Adjustment of pressure to reach the required density of BPO4 (I-4)

Objective: find the pressure at which the density of BPO4 (I-4) reaches 2.761 g/cm³, within 0.030 g/cm³. Method: PBEsol calculations in Quantum ESPRESSO. Only the settings 0, 4, 8 and 16 GPa can be run.

A first calculation at 16 GPa returns 3.387 g/cm³. Pressure raises the density. With the value too high, this points to 8 GPa as the next setting. Result: 3.108 g/cm³. The last two runs, joined by a straight line, give an estimate of about -1.9 GPa. The next run is at 0 GPa, the nearest setting available, and gives 2.748 g/cm³. This satisfies the tolerance, so no further runs are needed. Total: three runs.